# Adjusting strain along [001] under uniaxial stress to reach a target minimum direct gap in TiSnS4 (I-4)

This search finds the strain along [001] under uniaxial stress that brings the minimum direct gap of TiSnS4 (I-4) to 2.34 eV, with a tolerance of 0.02 eV. All runs were done with G0W0@PBE in VASP. The structures used here were first relaxed with LDA. The tabulated values were then calculated on those fixed structures. Only the settings -3, -1.5, 0, +1.5 and +3 % can be used here, so any value in between has to be judged from these runs.

Starting at -1.5 %, we obtain 2.50 eV. That is too high, and a single run does not tell us which way to move. A second run at -3 % gives 2.58 eV. The last two runs suggest, by a straight line, a setting of about +1.5 %. At +1.5 %, the closest available, the result is 2.35 eV. That meets the target within the tolerance, which ends the search after three runs.